# Picking a crystal by its density: a look at crystals that contain germanium

Here the goal is a density of 3.927 g/cm³, to within 0.200 g/cm³, and the candidates are 12 crystals that contain germanium. Using PBE in VASP 6.6.1, we calculate them one at a time.

The table below gives the mean atomic mass, which is known for all candidates:

\begin{tabular}{lrr}
\hline
candidate & structure & mean atomic mass (u) \\
\hline
LiGe6As8 & Fm-3m & 69.5 \\
GeN & rock salt & 43.3 \\
GeSn3Te4 & P4/mmm & 117.4 \\
YHf2Ge3 & P6/mmm & 110.6 \\
GeSb4Se & F-43m & 106.4 \\
PtGe & CsCl type & 133.9 \\
Si3Ge & Im-3m & 39.2 \\
Ge4F & P6/mmm & 61.9 \\
GeCl5 & F-43m & 41.6 \\
CsGe2 & Pn-3m & 92.7 \\
Ge4S & Pmma & 64.5 \\
Ge2N & CdI2 type & 53.1 \\
\hline
\end{tabular}

Past results for crystals that contain germanium point the way, since a higher mean atomic mass in these crystals has mostly come with a higher density.

Our first calculation, for Ge2N, gives 5.719 g/cm³. The value lies above the target. A crystal with a lower mean atomic mass should help, so Si3Ge (39.2 u) is next, giving 3.824 g/cm³. This crystal fits the target of 3.927 g/cm³, and the search ends here.